**Locating a crystal with a given bulk modulus among crystals that contain barium**

The task is to find, among 14 crystals that contain barium, a crystal whose bulk modulus is 86 GPa to within 3 GPa. Candidates are computed one by one with MACE-MPA-0 in MACE 0.3.16. The volume per atom of each candidate is known from earlier calculations and is listed below.

| candidate | volume per atom (Å³) |
|---|---|
| Ba2NaBrO6 (Fm-3m) | 14.28 |
| Ba2FeSnO6 (P4/mmm) | 13.90 |
| BaSnSO6 (F-43m) | 12.89 |
| Ba2RuBiO6 (Fm-3m) | 15.85 |
| BaPbO3 (cubic perovskite) | 16.48 |
| Ba2LiBrO6 (Fm-3m) | 13.59 |
| BaSrCd4As4 (P-3m1) | 27.41 |
| Ba3In2O6 (I4/mmm) | 18.11 |
| BaLi5 (P6/mmm) | 28.68 |
| BaTaPO2 (P4/mmm) | 17.62 |
| Ba2SrPbO (P4/mmm) | 32.15 |
| BaNa3Sr2P3 (Amm2) | 26.59 |
| Ba2Cu2O3 (C2/m) | 21.94 |
| Ba2NbRuO6 (Fm-3m) | 13.85 |

In earlier results for crystals that contain barium, candidates with a larger volume per atom have mostly had a lower bulk modulus, which points the search in a useful direction. Our first choice is Ba2NbRuO6. Its bulk modulus is 157 GPa. Too high. The next candidate, BaSrCd4As4, has a larger volume per atom (27.41 Å³) and gives 49 GPa. A straight line through the last two results puts the target at a volume per atom of about 22.76 Å³. Of the candidates left, Ba2Cu2O3 comes nearest (21.94 Å³), and it gives 46 GPa. This is a step in the wrong direction: Ba2Cu2O3 departs from the target despite the rule of thumb. So the volume per atom does not decide everything, and we carry on. To bring the value up, we pick BaPbO3, whose volume per atom of 16.48 Å³ is smaller. This yields 97 GPa. The linear estimate from the last two results places the target near a volume per atom of 17.66 Å³. The closest remaining candidate is BaTaPO2, at 17.62 Å³, which yields 118 GPa. The result for BaTaPO2 runs against the guide and away from the target, which shows that the volume per atom alone does not settle the matter. The search continues. To bring the value down, we pick Ba3In2O6, whose volume per atom of 18.11 Å³ is larger. This yields 84 GPa. This result is within the tolerance of the target value, so the search stops, having needed six runs.